# Choosing the strain along [100] under uniaxial stress that gives AlClO (Pmmn) a wanted uniaxial stress

This search concerns AlClO (Pmmn) and its uniaxial stress. The target is -2.0 GPa, with a tolerance of 0.4 GPa. The setting to vary is the strain along [100] under uniaxial stress, and the runs use MACE-MPA-0+D3(BJ) in MACE 0.3.16. Runs can be carried out at -2, -1, +1 and +2 % and at no other settings.

The first setting tried is +1 %. The calculation gives 1.7 GPa. The current value is too high. From physics, more stretching needs more tensile stress. The search therefore moves to -2 %. This run gives -3.9 GPa. Drawing a straight line through the last two results gives about -1.0 % for the target. The nearest setting available is -1 %. It yields -1.9 GPa. That meets the target of -2.0 GPa. No further runs are needed.